### Searching crystals of space group R-3m for a chosen minimum optical phonon frequency

We look for a minimum optical phonon frequency of 142 cm⁻¹, within 4 cm⁻¹, among 11 crystals of space group R-3m. Each candidate is calculated separately. The method is LDA, the program SIESTA. We start from the mean atomic mass, which is known for all candidates:

<table>
<tr><th>candidate</th><th>mean atomic mass (u)</th></tr>
<tr><td>AgSn2As2</td><td>99.0</td></tr>
<tr><td>TiNiSi4</td><td>36.5</td></tr>
<tr><td>YAgO2</td><td>57.2</td></tr>
<tr><td>AuIrSe2</td><td>136.8</td></tr>
<tr><td>Bi2Te2Se</td><td>150.4</td></tr>
<tr><td>LiYTe2</td><td>87.8</td></tr>
<tr><td>MgCdS2</td><td>50.2</td></tr>
<tr><td>CaP2C</td><td>28.5</td></tr>
<tr><td>Sb</td><td>121.8</td></tr>
<tr><td>SrZrN2</td><td>51.7</td></tr>
<tr><td>HgSnS2</td><td>95.9</td></tr>
</table>

The mean atomic mass helps us here. In earlier results for crystals of space group R-3m, crystals with a higher mean atomic mass mostly had a lower minimum optical phonon frequency. The first candidate is Sb. Its minimum optical phonon frequency comes out as 92 cm⁻¹. The value is below the target. Next comes YAgO2, whose mean atomic mass is lower at 57.2 u. The result is 87 cm⁻¹. The rule of thumb did not work for YAgO2. Its result lies further from the target. The mean atomic mass is only part of the story. We go on. Since the value lay below the target, the next candidate was CaP2C, which has a lower mean atomic mass of 28.5 u, and its calculation returned 145 cm⁻¹. That is close enough. CaP2C gives 145 cm⁻¹, which matches the target of 142 cm⁻¹.